### Searching among crystals that contain mercury for a crystal with a chosen shear modulus

Which of 15 crystals that contain mercury has a shear modulus of 21.13 GPa, to within 0.40 GPa? The shear modulus is calculated for one candidate after another with PET-OMAD-S in UPET 0.3.1.

From earlier calculations, mean nearest-neighbour distance is already known for each candidate:

```
candidate           mean nearest-neighbour distance (Å)
AlAgHg2Se4 (I-42m)                                2.496
Ga2HgTe4 (I-42m)                                  2.675
SrHg (CsCl type)                                  3.390
ZnCd3HgTe5 (P1)                                   2.741
CdHg3Te4 (P-43m)                                  2.819
GaAgHg2S4 (Pmn2_1)                                2.376
CdHgTeS (Pmm2)                                    2.622
Ba2HgH6 (I4/mmm)                                  2.229
Hg2GeSe4 (Aem2)                                   2.479
MgZn3HgS5 (R3m)                                   2.351
HgTe (NiAs type)                                  3.026
AlInHgSe4 (I-4)                                   2.472
Mg2Hg2Te3Se (Pm)                                  2.700
Ba2SrHg3 (P-3m1)                                  3.452
ZnHg2SeS2 (I-4m2)                                 2.463
```

For crystals that contain mercury, earlier results indicate that shear modulus mostly falls where mean nearest-neighbour distance is larger. The search uses this to pick candidates.

For the first candidate, GaAgHg2S4, the shear modulus comes out at 17.95 GPa.

Too low. Next is Ba2HgH6, whose mean nearest-neighbour distance of 2.229 Å is smaller, with a result of 20.85 GPa.

With this result the crystal that was looked for has been found.